### Setting the pressure to hit a target lattice parameter a for SiGeSn2 (P3m1)

To find the pressure that gives SiGeSn2 (P3m1) a lattice parameter a of 4.262 Å (within 0.006 Å), I ran UPET with PET-OMat-S at several settings. We can only run it at 0, 1.5, 3 and 4.5 GPa.

The first run, at 0 GPa, gave 4.336 Å. The value is too high. From physics, pressure usually shortens the lattice parameters. So the next run uses 1.5 GPa. The result is 4.296 Å. A straight line through the last two runs reaches the target at about 2.8 GPa. The nearest available setting is 3 GPa. It gave 4.258 Å. This lies within the tolerance of the target. The search took three runs.

For reference, this is the full list of runs in the order they were done.

```
pressure (GPa)  a (Å)
0               4.336
1.5             4.296
3               4.258
```